### Screening of crystals of space group Cc for a target minimum direct gap

Which of 13 crystals of space group Cc has a minimum direct gap of 1.95 eV, within 0.10 eV? Candidates are calculated one after another with PBE, run in GPAW. A separate PBEsol relaxation preceded these calculations. The candidates, with their known mean atomic mass:

| candidate | mean atomic mass (u) |
|---|---|
| GaBTeO2 | 48.03 |
| ScBiO3 | 60.39 |
| BaTeSe | 114.63 |
| Ga3AsP2 | 57.67 |
| Ge2SiN4 | 32.77 |
| AlGa2N3 | 34.74 |
| Al2GaSb3 | 81.49 |
| InAgSeS | 83.43 |
| BiSbSe3 | 113.53 |
| VPO5 | 23.13 |
| ZnSiS3 | 37.93 |
| ZnP2O6 | 24.81 |
| AlIn2As3 | 80.23 |

Among crystals of space group Cc, a higher mean atomic mass has mostly gone with a smaller minimum direct gap in earlier results. The choice is guided by this.

1. The first candidate is InAgSeS, with a minimum direct gap of 0.17 eV.
2. Below target, so the next candidate has a lower mean atomic mass: ZnSiS3 at 37.93 u, giving 2.68 eV.
3. A linear estimate from the last two results places the target near a mean atomic mass of 51.16 u. The closest remaining candidate, GaBTeO2 at 48.03 u, gives 1.17 eV.

No crystal was found after three runs. A mean atomic mass between 37.93 u and 48.03 u is indicated by the results and by the rule that guided the search. No untried candidate lies in this interval. The nearest value obtained was 2.68 eV, for ZnSiS3.